## V2Zn2O7 (C2/m): finding the right pressure for a target volume per atom

Take V2Zn2O7 (C2/m). Which pressure gives it a volume per atom of 11.45 Å³, to within 0.08 Å³? We'll find out by running PBE in VASP. We can't pick any setting we like. We can run at 0, 3, 6 and 12 GPa, and only there.

The first run is at 6 GPa, and it gives 11.96 Å³.

Right now we are too high. Here is the physics: pressure lowers the volume per atom. That points to 12 GPa. The result is 11.43 Å³.

That is close enough to 11.45 Å³. The search is done after two runs.

If we interpolate between the runs, we'd hit exactly 11.45 Å³ at about 11.77 GPa.